Goal: an elastic constant C33 of 163 GPa ± 2 GPa among 8 crystals that contain chlorine. Candidates are calculated one by one (PET-MAD-S 1.6, UPET 0.3.1).

From earlier calculations, the candidates have the following mean nearest-neighbour distances.

| candidate | mean nearest-neighbour distance (Å) |
|---|---|
| NaInCl4 (R-3m) | 2.64 |
| KPb2PCl2 (P-6m2) | 3.01 |
| Ca2AsCl (P3m1) | 2.83 |
| SrAgSeCl (P4/nmm) | 2.86 |
| Pb2NCl (R-3m) | 2.73 |
| Cu2ClF (P4/mmm) | 2.26 |
| Rb3BrCl2 (P-6m2) | 3.33 |
| Ba2MgCl6 (P-3m1) | 2.85 |

Earlier results for crystals that contain chlorine show that those with a larger mean nearest-neighbour distance mostly have a lower elastic constant C33. This guides the choice.

The first run, for KPb2PCl2, gives 61 GPa. Too low, hence Cu2ClF, with mean nearest-neighbour distance 2.26 Å, which is smaller. It gives 162 GPa. This matches 163 GPa within the tolerance, so this crystal is the one looked for.